### Band gap of SiO2 (P3_221) as a function of shear strain between [0001] and [11-20]

Search over shear strain between [0001] and [11-20] for SiO2 (P3_221). Goal: band gap = 7.00 eV within 0.01 eV. Runs: MVS, VASP. Relaxation was done separately, with HSE06. Runs are available only at 0, +1.5, +3 and +4.5 %.

Run 1, at +3 %: 6.93 eV.

Low by more than the tolerance. Second point at 0 %: 7.02 eV.

The results at 0 % and +3 % enclose the target, so +1.5 % is next. Result: 6.97 eV.

No setting meets the tolerance. 0 % and +1.5 % are neighbouring settings and the target of 7.00 eV lies between their results, but neither is close enough. Closest: 0 %, at 7.02 eV. Linear interpolation between the two reaches the target at about +0.6 %.